## Screening crystals that contain boron by density

The aim is to find, among 12 crystals that contain boron, one with a density of 3.4 g/cm³, give or take 0.3 g/cm³. Candidates are calculated one by one with MACE-MPA-0 in MACE. Each candidate's mean atomic mass is already available. Here they are.

| candidate | structure | mean atomic mass (u) |
|---|---|---|
| NaBSe2 | Amm2 | 48 |
| AlB3N4 | P6_3mc | 14 |
| TaFeB | P-62m | 83 |
| LaNiBP | P4/nmm | 60 |
| AlGaBN3 | C222_1 | 25 |
| MoB2 | R-3m | 39 |
| BAs | zinc blende | 43 |
| Al3B3Sb2PN3 | P31m | 36 |
| In2W2BC | Amm2 | 103 |
| GaBN2 | P3m1 | 27 |
| CrFeB8 | P2/m | 19 |
| ZrTa2B3 | P-3m1 | 81 |

Among crystals that contain boron, a higher mean atomic mass has mostly gone with a higher density in earlier results. That is used here to pick candidates.

First up is CrFeB8, which gives 4.4 g/cm³. Too high, so the next pick has a lower mean atomic mass. That is AlB3N4, at 14 u, and it comes out at 3.4 g/cm³. This crystal fits the target, and the search ends here.